This search looks for the share of Al replaced by Zn that gives Mg5Al3 (Amm2) a lattice parameter c of 10.60 Å, allowing 0.02 Å. All runs are done in SevenNet with SevenNet-l3i5. The available settings are restricted to 0, 33.3, 66.7 and 100 %.

The first run, at 100 %, gives 10.31 Å.

Because the starting setting lies at the edge of the range and its result is too low, the remaining settings all lie on one side. Of these, 33.3 % is run next and yields 10.54 Å.

The direction was right, the step too short. A run at 0 % gives 10.63 Å.

The search stops here without success. 10.60 Å falls between the results for 0 % and 33.3 %, which are adjacent settings, and neither comes within the tolerance. The nearest value, 10.63 Å, belongs to 0 %. Interpolating linearly gives about 11 % for the target.